Calculations with tblite 0.8.0, using GFN1-xTB, are employed to determine the biaxial strain in the (110) plane at which the volume per atom of Ge3Sn (P-4m2) equals 25.83 Å³ to within 0.04 Å³. Calculations are, however, available only at -1, 0, +1 and +2 %, so the answer must be drawn from these settings alone.

Starting at 0 %, one obtains 26.07 Å³. Because stretching a crystal usually gives it more volume, a value that is too high indicates which side of the range to explore. The next run, at −1 %, yields 25.83 Å³. This agrees with the target of 25.83 Å³ to within the tolerance, and the search ends after two runs.